# Searching crystals of two elements for a crystal of given maximum zone-centre phonon frequency without LO shift

Goal: find, among 9 crystals of two elements, one with a maximum zone-centre phonon frequency without LO shift of 133.22 cm⁻¹ (±10.00 cm⁻¹). Each candidate is calculated in turn with PBEsol+D3(BJ)-ATM in the unnamed plane-wave code. Earlier calculations give the mean nearest-neighbour distance of each candidate:

| candidate | structure | mean nearest-neighbour distance (Å) |
|---|---|---|
| MgCl2 | rutile | 2.465 |
| ThO2 | fluorite | 2.396 |
| MgS | rock salt | 2.564 |
| MgF2 | rutile | 1.978 |
| BeS | zinc blende | 2.079 |
| MgBr2 | rutile | 2.620 |
| AlCu | WC type | 2.543 |
| MgH2 | rutile | 1.905 |
| HgSe | zinc blende | 2.631 |

The choice uses a trend from earlier results for crystals of two elements: where the mean nearest-neighbour distance is larger, the maximum zone-centre phonon frequency without LO shift is mostly lower.

The first candidate is MgS, with a maximum zone-centre phonon frequency without LO shift of 264.34 cm⁻¹. Above the target. A larger mean nearest-neighbour distance is tried with HgSe (2.631 Å), which gives 132.74 cm⁻¹. This crystal fits, so the search stops.